This search varies the biaxial strain in the (110) plane for Hf2Ti3CN4 (I4mm) until its mean nearest-neighbour distance comes within 0.003 Å of 2.068 Å. Each run uses CHGNet 0.3.0 in the chgnet package. Runs are possible only at -3, -2, -1 and 0 %.

At 0 %, the first result is 2.122 Å. The current result is too high. It is known that stretching a crystal usually moves its atoms apart. This points to -1 %, which gives 2.105 Å.

A linear estimate places the target at about -3.2 %. Since -3 % is the nearest available setting, the next run uses it and gives 2.069 Å. The result is close enough to the target of 2.068 Å. The search stops here.